Selecting from crystals that contain scandium by maximum zone-centre phonon frequency without LO shift

We seek, among 11 crystals that contain scandium, one with a maximum zone-centre phonon frequency without LO shift of 208.35 cm⁻¹ (tolerance 20.00 cm⁻¹). Candidates are calculated one by one with PET-MAD-S 1.6 in UPET. The following table lists the mean nearest-neighbour distance for each candidate, taken from earlier calculations.

```
candidate,structure,mean nearest-neighbour distance (Å)
YSc2N3,C2/m,2.2578
YScBN3,P3m1,2.1453
Sc2Sn2Te4Se,Cm,2.8630
LiScN2Cl2,P2_1/c,1.9359
ScAl2GaN4,P3m1,1.9246
ScSn2,cubic Laves,3.1676
Sc3AlGa2N6,C2/m,2.0629
ScAlIn4N6,Cm,2.0522
YSc3GaN5,R3m,2.2404
ScTlGe,half-Heusler,2.9184
Sc2GeTe2S2,I-4m2,2.7171
```

For crystals that contain scandium, earlier results show the maximum zone-centre phonon frequency without LO shift is mostly lower where the mean nearest-neighbour distance is larger. That points the way.

1. Starting with ScTlGe, the calculated maximum zone-centre phonon frequency without LO shift is 156.79 cm⁻¹.
2. Too low. We therefore take Sc2Sn2Te4Se, whose mean nearest-neighbour distance is smaller (2.8630 Å), and obtain 221.56 cm⁻¹.

This crystal therefore meets the requirement, which ends the search.